For HfTaNb2N4 (P2/m), I'm looking for the pressure that gives a volume per atom of 10.682 Å³ ± 0.020 Å³, using PBEsol in SIESTA. The runs are limited to the following settings: 0, 2.5, 5, 7.5 and 10 GPa.

The first calculation, at 0 GPa, gives 10.762 Å³.

The value so far is too high. Since pressure lowers the volume per atom, the next run goes to 5 GPa, which gives 10.605 Å³.

The last two runs, joined by a straight line, hit the target at roughly 2.5 GPa. 2.5 GPa is the nearest setting I can use, and it gives 10.679 Å³.

This one is inside the tolerance, and the search ends with three runs.